Tuning the Young's modulus of SrO (rock salt) through the share of Sr replaced by Mg

The aim of this part of the work was to locate the share of Sr replaced by Mg for which the Young's modulus of SrO (rock salt) equals 160.67 GPa within a tolerance of 3.00 GPa. The calculations were carried out with PBEsol in VASP 6.6.1. Since runs are possible only at 0, 25, 50 and 75 %, the answer is restricted to these values.

The search started from 0 %, which gives a value of 148.30 GPa. The opening run used an extreme setting and fell short of the target. This left settings on only one side to test, so 50 % was tried next and yielded 181.96 GPa. A straight line through the last two results reaches the target at about 18 %. The nearest available setting is 25 %, which gives 161.68 GPa. The result is thus within the tolerance, and the search concluded after three runs in total.

The runs described above are summarized in the following table in the sequence in which they were made.

| share replaced (%) | Young's modulus (GPa) |
|---|---|
| 0 | 148.30 |
| 50 | 181.96 |
| 25 | 161.68 |